## Which shear strain between [010] and [001] gives Al6SbAs2P3 (C2) the band gap we want

Using HSE06@PBE in GPAW, we look for the shear strain between [010] and [001] at which Al6SbAs2P3 (C2) reaches a band gap of 1.471 eV, allowing 0.007 eV either way. The crystal structures had been relaxed with PBEsol before these calculations. Only a fixed set of settings is available for runs, namely 0, +1.2, +2.4 and +3.6 %.

Starting at 0 %, we get 1.614 eV.

With the first run at one end of the range and its value too high, the remaining choices all lie on one side. Running +1.2 % gives 1.582 eV.

We are closer but not yet there, so the next run goes further, to +2.4 %. It gives 1.529 eV.

A linear estimate from the last two runs gives about +3.7 %. The nearest setting we can use is +3.6 %, and it gives 1.469 eV.

The target of 1.471 eV is met within the tolerance, and the search ends here.